At which strain along [0001] under uniaxial stress does Mn6GaSn (P-6m2) reach a volume per atom of 12.24 Å³, within 0.01 Å³? I worked this out with PBEsol calculations in the unnamed code. The setup allows runs at -1.6, -0.8, 0, +0.8 and +1.6 %, but not at any other setting.

The run at 0 % came first, with 12.35 Å³. With the current value too high, and given that stretching a crystal usually gives it more volume, the sensible next step was −0.8 %. It produced 12.29 Å³. A straight line through the last two runs reaches the target at about −1.47 %. The nearest setting available is −1.6 %, which gave 12.24 Å³. Since that falls inside the tolerance, no further runs were needed. In total it took three runs.